The search covers 9 crystals of space group C2/c. The goal is a minimum direct gap of 1.7 eV, within 0.1 eV. Each candidate is calculated in turn with PBE in Quantum ESPRESSO.

Earlier calculations provide the volume per atom of every candidate. The table shows them.

| candidate | volume per atom (Å³) |
|---|---|
| NaMgBO3 | 10.3 |
| LiAuS2 | 20.3 |
| CdP2O6 | 13.6 |
| Cu2Te | 25.0 |
| Cu2PbO2 | 15.6 |
| LiBiO3 | 14.2 |
| Ag2PbO2 | 18.7 |
| NaGaSi2O6 | 10.9 |
| LiTaO3 | 12.3 |

For crystals of space group C2/c, earlier results link volume per atom and minimum direct gap. A larger volume per atom usually comes with a smaller minimum direct gap. The next candidate is chosen on this basis.

The first candidate is NaGaSi2O6. Its minimum direct gap comes out at 4.2 eV. The result is above the target, so a crystal with a larger volume per atom comes next. This is Ag2PbO2, with 18.7 Å³. Its result is 1.7 eV. This is the crystal sought. The search took two runs.